**Matching a target maximum zone-centre phonon frequency without LO shift among crystals of space group C2/m**

Among 12 crystals of space group C2/m, we look for one with a maximum zone-centre phonon frequency without LO shift of 686.8 cm⁻¹, within 20.0 cm⁻¹, calculating each candidate separately with PET-MAD-S 1.6 in UPET 0.3.1. The bulk modulus of each candidate is known from earlier calculations and is listed below.

```
candidate   bulk modulus (GPa)
Ta2WMo2                  184.4
TiTa2NbC4                245.3
Pb6Te2SeS3                47.7
YSc2AlN4                 182.8
Sn6Te2Se3S                44.4
Hf4TiC5                  221.2
NbW4                     208.6
Sn6Te2SeS3                36.8
NbVGa6                   115.6
Zr2HfN3                  212.0
W2MoSi6                  198.3
Hf3CN2                   220.5
```

Among crystals of space group C2/m, a higher bulk modulus mostly goes with a higher maximum zone-centre phonon frequency without LO shift, according to earlier results. The search uses this to choose the next candidate.

First in line is W2MoSi6, with a calculated value of 441.4 cm⁻¹. The value falls short of the target, so the next choice is TiTa2NbC4, whose bulk modulus is higher at 245.3 GPa. Its result is 669.7 cm⁻¹. With this result, the search has found its crystal after two runs.